A band gap of 2.99 eV, within 0.01 eV, was sought for Na3I2Cl (P-3m1) by varying the biaxial strain in the (0001) plane. All runs were performed with LDA in Elk. Before the present calculations, all structures had been relaxed using PBE. Runs are restricted to the settings -1.5, 0, +1.5 and +3 %.

The search was begun at 0 %, where 2.96 eV was obtained.

As the value was too low and the direction of change was not yet known, a second run was made at +1.5 %. It gave 3.01 eV. The search ended without a suitable setting. The target of 2.99 eV lies between the results for the neighbouring settings 0 % and +1.5 %, but neither is within the tolerance. The closer of the two is +1.5 %, with 3.01 eV, and a straight line between the two results reaches the target at about +0.9 %.